**The biaxial strain in the (0001) plane needed for a given volume per atom of InN (wurtzite)**

The aim is a volume per atom of 15.577 Å³ for InN (wurtzite), within 0.010 Å³, by changing the biaxial strain in the (0001) plane. Each setting was calculated with PBEsol, using Quantum ESPRESSO. Keep in mind that we can only run the calculations at 0, +0.5, +1 and +1.5 %, so the answer has to be one of those settings.

A first run at 0 % gives 15.397 Å³. The current result is too low, and stretching a crystal usually gives it more volume. Putting those two together, the next setting to try was +0.5 %. It gave 15.488 Å³.

A linear estimate from the last two runs suggests +0.99 %. I ran the nearest available setting, +1 %, and got 15.578 Å³. This is close enough to the target of 15.577 Å³, and the search ends after three runs.